## Target minimum direct gap for MgZnO2 (R-3m): search over the strain along [0001] under uniaxial stress

At which strain along [0001] under uniaxial stress does the minimum direct gap of MgZnO2 (R-3m) reach 3.00 eV, within 0.01 eV? We answer this with PBEsol calculations in FLEUR MaX-R8.1. Only the settings -2.25, -1.5, -0.75 and 0 % can be used.

At 0 %, the first run gives 2.91 eV. The first run used a setting at one end of the range. Its result was too low. Only settings on one side remain, so the next run uses -1.5 %. It gives 3.00 eV. The target is met within the tolerance, and the search is complete.